The task is to find, among 9 crystals that contain silicon, one whose maximum zone-centre phonon frequency without LO shift is 949.60 cm⁻¹ to within 8.00 cm⁻¹. Each candidate is calculated separately with r2SCAN in VASP.

We begin from earlier calculations, which give the following mean nearest-neighbour distance for the candidates.

| candidate | structure | mean nearest-neighbour distance (Å) |
|---|---|---|
| Si3As4 | P-43m | 2.3984 |
| Si2GeC | P-4m2 | 2.0781 |
| TiSi3O8 | Pmmm | 1.7854 |
| ScNi2Si2 | I4/mmm | 2.3908 |
| SiPbP2 | I-42d | 2.4262 |
| MoSi2 | P6_222 | 2.5558 |
| Si7Ge | Pmm2 | 2.3584 |
| Co3NiSi4 | R3 | 2.3029 |
| WSi2 | P6_222 | 2.5620 |

The choice is guided by earlier results for crystals that contain silicon, in which a larger mean nearest-neighbour distance mostly comes with a lower maximum zone-centre phonon frequency without LO shift. We begin with Si3As4. Its maximum zone-centre phonon frequency without LO shift comes out as 431.99 cm⁻¹. To bring the value up, we pick a crystal whose mean nearest-neighbour distance is smaller: TiSi3O8, at 1.7854 Å. The result is 948.12 cm⁻¹. The search is therefore complete after two runs, and this crystal is the answer.